We look for the share of Ga replaced by Al that brings the mean nearest-neighbour distance of Ga3InO6 (R3) to 1.916 Å, allowing a tolerance of 0.003 Å. The calculations use MACE-MPA-0 in MACE. Calculations are available only at 0, 33.3, 66.7 and 100 %, so the answer has to be one of these settings.

The first run, at 66.7 %, gives 1.922 Å.

The result lies above the target, and the direction is not yet known, so we add a run at 0 %. It gives 1.973 Å.

This went the wrong way, and the next run is therefore at 100 %, on the opposite side, giving 1.908 Å.

Neither 66.7 % nor 100 % gives a result within the tolerance, although 1.916 Å lies between their results and the two are adjacent settings. The best we can report is 66.7 %, with 1.922 Å. A linear estimate places the target near 81 %.